# Search among crystals of space group Ibam that contain oxygen for a set band gap on the k-point mesh

This entry records a search among 9 crystals of space group Ibam that contain oxygen for one with a band gap on the k-point mesh of 1.57 eV, within 0.07 eV. Candidates are calculated one after another with PBE+U, using VASP. A gap below 0.1 eV counts as zero.

Each candidate's volume per atom is already known from earlier work and is given in the table below.

<table>
<tr><th>candidate</th><th>volume per atom (Å³)</th></tr>
<tr><td>Rb2Li3VO4</td><td>14.62</td></tr>
<tr><td>K2Tl3FeO4</td><td>28.23</td></tr>
<tr><td>Cs2Li3MnO4</td><td>15.67</td></tr>
<tr><td>Cs2FeO2</td><td>24.57</td></tr>
<tr><td>Cs2Li3CoO4</td><td>15.31</td></tr>
<tr><td>Rb2CrAg3O4</td><td>20.67</td></tr>
<tr><td>Cs2FeCu3O4</td><td>16.87</td></tr>
<tr><td>Cs2FeAg3O4</td><td>20.44</td></tr>
<tr><td>Cs2Li3VO4</td><td>15.86</td></tr>
</table>

Earlier results for crystals of space group Ibam that contain oxygen show that those with a larger volume per atom mostly have a smaller band gap on the k-point mesh, which guides the choice of candidate.

Starting with Cs2FeAg3O4, the result is 0.42 eV. The value is below the target. The next candidate has a smaller volume per atom: Rb2Li3VO4, at 14.62 Å³, which gives 1.66 eV. Drawing a straight line through the two latest results gives a volume per atom of about 15.04 Å³. Cs2Li3CoO4, with 15.31 Å³, is the nearest of those remaining and gives 1.56 eV. This is the crystal that matches 1.57 eV, so the search finishes here.